Finding the pressure at which SnS2 (P6_3mc) reaches a target lattice parameter c

For SnS2 (P6_3mc), which pressure brings the lattice parameter c to 10.820 Å, within 0.060 Å? We calculate it with rev-vdW-DF2, using VASP 6.6.1. Any run has to use one of 0, 2, 4, 6 and 8 GPa. Settings in between are not available.

Run one, at 2 GPa: 11.285 Å. The current value is too high, and pressure usually shortens the lattice parameters. So the next run uses 6 GPa. The result is 10.810 Å. This is close enough to 10.820 Å, within the tolerance. The search ends after two runs. Exactly 10.820 Å lies, by interpolation, at about 5.92 GPa.